This search goes through 9 crystals that contain nitrogen one at a time, calculating the maximum zone-centre phonon frequency without LO shift with PET-MAD-S 1.6 in UPET, until one reaches 561 cm⁻¹ within 10 cm⁻¹. For each candidate, the mean nearest-neighbour distance from previous calculations is listed below.

```
candidate   structure  mean nearest-neighbour distance (Å)
Al2Ga5N7         R-3m                                2.079
Sn2SN2       P6_3/mmc                                2.258
LiTa2BiN4       I-4m2                                2.186
HfMoSiN           R3m                                2.273
Sc4AsN3            Cm                                2.163
Ti5SiN8          R-3m                                1.948
TiNb2CN2         Imm2                                2.160
Ti3WN4          P-3m1                                2.145
Al3B5As4N4         Cm                                1.772
```

For crystals that contain nitrogen, earlier data show a lower maximum zone-centre phonon frequency without LO shift mostly accompanying a larger mean nearest-neighbour distance. That trend informs which candidate comes next. The calculation for Al2Ga5N7, the first candidate, gives 749 cm⁻¹. As the result is above the target, the next candidate should have a larger mean nearest-neighbour distance. LiTa2BiN4, at 2.186 Å, comes out at 562 cm⁻¹. That matches the target of 561 cm⁻¹. Search closed after two runs.